Looking for the right electron affinity among films that contain nitrogen

Among 9 films that contain nitrogen, the aim is one with an electron affinity of 3.94 eV, give or take 0.04 eV. The electron affinity is calculated with WC in GPAW for one candidate after another. These values rest on structures that had already been relaxed with a different method, PBE.

Previous calculations supply the band gap for all of the candidates, collected here.

\begin{tabular}{lrrr}
\hline
candidate & crystal structure & film & band gap (eV) \\
\hline
Ge2N2O(010) & Cmc2\_1 & 8.8 Å & 1.700 \\
LiYNCl(11-20) & R3m & 7.0 Å & 1.998 \\
Al2Ga3N5(110) & – & 8 Å, Al at the surface & 1.453 \\
In2PN(11-20) & P3m1 & 9.7 Å & 0.332 \\
CdSiN2(11-20) & R3m & 9.5 Å & 0.333 \\
Si2GeN4(010) & P2\_1/m & 7.5 Å & 0.925 \\
B2PN(11-20) & R3m & 8.7 Å & 0.213 \\
Si3N4(0001) & P6\_3/m & 7.3 Å & 1.864 \\
GaN(110) & zinc blende & 8.0 Å & 1.445 \\
\hline
\end{tabular}

Among films that contain nitrogen, a larger band gap has mostly gone together with a smaller electron affinity in earlier results, and that pattern guides the search. First up is B2PN(11-20), with a result of 4.66 eV. Too high, then. Next is Si2GeN4(010), whose band gap of 0.925 eV is larger, and it yields 4.93 eV. With Si2GeN4(010), the value drifts away from the target despite the rule of thumb. So band gap is only part of the picture, and the search carries on. Since the value is above the target, Al2Ga3N5(110) follows, its band gap of 1.453 eV being larger. It returns 3.93 eV. That matches the target of 3.94 eV, so this crystal is the one sought.